# Working out the biaxial strain in the (001) plane needed for a given in-plane stress in CsPbCl3 (cubic perovskite)

The question was at which biaxial strain in the (001) plane the in-plane stress of CsPbCl3 (cubic perovskite) would reach -0.357 GPa, within 0.060 GPa, and we answered it with r2SCAN calculations in GPAW 26.7.0. Only the settings -1, -0.5, +0.5 and +1 % are admissible for the calculations.

We started at +1 % and got 0.609 GPa.

At this point the value was too high. We knew that more stretching needs more tensile stress, so we moved to +0.5 %, which gave 0.315 GPa.

Going by a straight line through the two latest results, the target sat at roughly -0.64 %. The closest setting on offer was -0.5 %, which came out at -0.333 GPa.

That landed within the tolerance, which ended the search.